**Finding the strain along [001] under uniaxial stress that gives Al5In (P2/m) the wanted mean nearest-neighbour distance**

This entry searches for the strain along [001] under uniaxial stress at which the mean nearest-neighbour distance of Al5In (P2/m) is 2.8611 Å, allowing 0.0010 Å. PBE calculations in VASP supply the values. The calculations can be set up at -1.2, 0, +1.2 and +2.4 %, and at no other settings.

I start at +2.4 %, which gives 2.8751 Å.

So far the result is too high. It is known that stretching a crystal usually moves its atoms apart. That points to 0 % as the next setting, and it gives 2.8606 Å.

That meets the target: at 0 % the value is 2.8606 Å, close enough to 2.8611 Å. The search took two runs.

By interpolation, the value would be exactly 2.8611 Å near +0.08 %.